This section determines the biaxial strain in the (0001) plane at which In2S3 (R-3m) attains a maximum zone-centre phonon frequency without LO shift of 292.7 cm⁻¹, with a tolerance of 1.0 cm⁻¹. All runs use r2SCAN+rVV10 in VASP. The available runs are limited to -1.5, -0.75, 0, +0.75 and +1.5 %.

At +1.5 %, the calculation yields 287.3 cm⁻¹. The opening run sat at one end of the range of settings. Its value is too low. This leaves only the settings on one side. The search continues with 0 %, which yields 297.2 cm⁻¹. By a linear estimate, the target lies at about +0.68 %. The closest setting we can use is +0.75 %, which gives 292.4 cm⁻¹. The tolerance is satisfied. The search therefore ends.